The task is to find, among 11 films that contain titanium, the one with an ionisation energy of 4.27 eV within 0.10 eV. Calculations with PBE in VASP 6.6.1 treat the candidates one by one.

The following table gives the mean nearest-neighbour distance of each candidate from earlier calculations.

```
candidate          crystal structure    film  mean nearest-neighbour distance (Å)
ZrHfTi2O8(100)                  Imm2  10.1 Å                                1.924
TiTl2As2S6(10-10)                P-3  17.2 Å                                2.411
HfTiS4(010)                       Pc  18.6 Å                                2.413
Ba2TiO4(001)                  I4/mmm   6.7 Å                                2.223
TiO2(001)                   P4_2/mnm   7.4 Å                                1.881
TiNiSi(110)             half-Heusler   9.9 Å                                2.353
HfTiO4(100)                    I-4m2   5.9 Å                                1.901
LaTi2TaO8(100)                 I-4m2   7.1 Å                                1.877
TiCoSb(110)             half-Heusler   6.2 Å                                2.463
TiHgN2(11-20)                   P3m1   6.9 Å                                1.916
TiGeO4(100)                     Cmmm  16.2 Å                                1.887
```

For films that contain titanium, earlier results link a larger mean nearest-neighbour distance to a lower ionisation energy in most cases. The choice of the next candidate follows this trend.

Starting with TiGeO4(100), the search obtains 7.48 eV.

Since the value lies above the target, the search picks TiCoSb(110), whose mean nearest-neighbour distance of 2.463 Å is larger. It gives 4.22 eV.

With this match, the search concludes after two runs.